**Finding a target density of states near the Fermi level among films with (110) faces**

Which of 9 films with (110) faces has a density of states near the Fermi level of 1.005 states/eV per atom, within 0.020 states/eV per atom? The density of states near the Fermi level is calculated for one candidate at a time, with r2SCAN in VASP 6.6.1.

Below is the mean nearest-neighbour distance of each candidate, taken from earlier calculations.

```
candidate	crystal structure	film	mean nearest-neighbour distance (Å)
TaO2(110)	I4_1/amd	7.1 Å	1.9167
TiNbAl2Ru(110)	I4mm	4.3 Å	2.5659
SrCd(110)	CsCl type	14.0 Å	3.4257
ZrAg(110)	P4/nmm	4.9 Å	2.8429
Ta2W2Mo3(110)	C2/m	13.1 Å	2.6769
SrCaN(110)	P2/m	6.3 Å	2.3720
ZrTiNbN3(110)	I4mm	4.4 Å	2.1141
Ge3C2(110)	Imm2	4.9 Å	1.9944
RuMoSi(110)	half-Heusler	6.1 Å	2.4278
```

We can use a trend here. Earlier results for films with (110) faces show that the density of states near the Fermi level is mostly higher where the mean nearest-neighbour distance is larger. This points to the next candidate. The first candidate is RuMoSi(110). Its density of states near the Fermi level comes out at 0.756 states/eV per atom. Too low. We move to a larger mean nearest-neighbour distance and pick ZrAg(110) (2.8429 Å). The result is 1.002 states/eV per atom. The result matches 1.005 states/eV per atom within the tolerance. The search among the crystals stops here.